This search goes through 13 crystals that contain germanium to find a minimum direct gap of 2.69 eV within 0.10 eV. The calculations use LDA in SIESTA, one candidate at a time. The crystal structures had been relaxed beforehand with a different method, PBEsol.

The table gives the known mean atomic mass for every candidate.

```
candidate   structure  mean atomic mass (u)
Hf3Ge3N8          P-6                 61.82
GeO2           P6_222                 34.88
Si2Ge3SnN8         Pm                 36.06
SiGe             C2/c                 50.36
ZrSiGe2O6        Pmm2                 36.06
SiGe5C6          P31m                 38.61
Si2GeSnO8        Cmm2                 31.29
HfGeO3           P4mm                 59.82
Ge5SnN8            Pm                 42.42
Si7Ge3            R3m                 41.45
Si2GeN4        P2_1/m                 26.40
Si3GeO8          P2/m                 23.74
GeSe              R3m                 75.80
```

Among crystals that contain germanium, a higher mean atomic mass mostly goes with a smaller minimum direct gap. This is known from earlier results. We use it to choose the next candidate.

1. Candidate 1 is Si2Ge3SnN8. Its minimum direct gap is 2.32 eV.
2. Since the value is too low, GeO2 is taken next for its lower mean atomic mass of 34.88 u. The result is 2.75 eV.

The crystal therefore meets the target. No further candidates were examined.